The aim is to find, among 12 crystals of space group Immm, a crystal whose mean nearest-neighbour distance is 2.500 Å within 0.010 Å. We use EAM in LAMMPS and calculate one candidate at a time.

The mean atomic mass is already known for every candidate and is listed below.

```
candidate,mean atomic mass (u)
Pd2Pt,136.0
Co4Pd,68.4
Ni4Pd,68.2
Co2NiCu2,60.7
Ni2Pt,104.2
Pd3Pt2,141.9
Co2Pd,74.8
NiAg2,91.5
Au2Pd3,142.6
Pt2Mo,162.0
AlCo3,50.9
W3Mo,161.9
```

Earlier results for crystals of space group Immm show that those with a higher mean atomic mass mostly have a larger mean nearest-neighbour distance. This guides the choice of candidates. The first candidate is Ni2Pt, and its mean nearest-neighbour distance comes out as 2.520 Å. Too high, so we pick a lower mean atomic mass. For NiAg2, with 91.5 u, we get 2.758 Å. The rule of thumb fails for NiAg2, whose result lies further from the target. So the mean atomic mass is only part of the story, and we go on. We need a lower value, so we choose AlCo3 with its lower mean atomic mass of 50.9 u. It gives 2.469 Å. Linear estimation from the last two results points to a mean atomic mass of about 55.3 u. Next is Co2NiCu2, closest at 60.7 u, giving 2.503 Å. The search ends here, since this crystal is the one sought.